### The share of S replaced by O that gives W3MoS8 (Imm2) a chosen density

Runs with PET-MAD-S 1.6+D3(BJ) in UPET determine the share of S replaced by O at which W3MoS8 (Imm2) has a density of 7.796 g/cm³, within 0.100 g/cm³. Runs are possible at 0, 25, 50, 75 and 100 % only.

Starting at 25 %, the calculation gives 7.247 g/cm³. Too low so far. Since one run cannot show the direction, the search tries 0 % next, which gives 6.981 g/cm³. A linear estimate from the last two runs puts the target near 77 %. The run at 75 %, the closest setting available, gives 8.416 g/cm³. The last two runs, joined by a straight line, point to about 43 %. The search takes 50 %, the nearest available, and obtains 7.815 g/cm³. The value falls within the tolerance of the target, which ends the search.